**Search among crystals of the NiAs type for a chosen elastic constant C12**

We searched 9 crystals of the NiAs type for one with an elastic constant C12 of 116.06 GPa, to within 8.00 GPa. Candidates were calculated one after the other with r2SCAN in the unnamed code.

Earlier calculations give the mean nearest-neighbour distance of every candidate. These values are collected in the table below.

| candidate | mean nearest-neighbour distance (Å) |
|---|---|
| MoN | 2.17 |
| ZrN | 2.29 |
| SiSn | 2.83 |
| ScTe | 2.95 |
| BaO | 2.74 |
| AlRu | 2.55 |
| ScS | 2.63 |
| TaN | 2.21 |
| AuPb | 2.91 |

For crystals of the NiAs type, earlier results indicate that the elastic constant C12 is mostly lower where the mean nearest-neighbour distance is larger. The choice of candidates follows this trend.

The first candidate is MoN, whose elastic constant C12 comes out as 249.65 GPa.

The value lies above the target. A crystal with a larger mean nearest-neighbour distance is therefore next: BaO, whose mean nearest-neighbour distance is 2.74 Å. It gives 65.60 GPa.

Fitting a straight line to the last two results gives a mean nearest-neighbour distance of about 2.58 Å for the target. The next candidate is AlRu (2.55 Å), the nearest one remaining, which gives 113.04 GPa.

The search is complete: this is the crystal being looked for.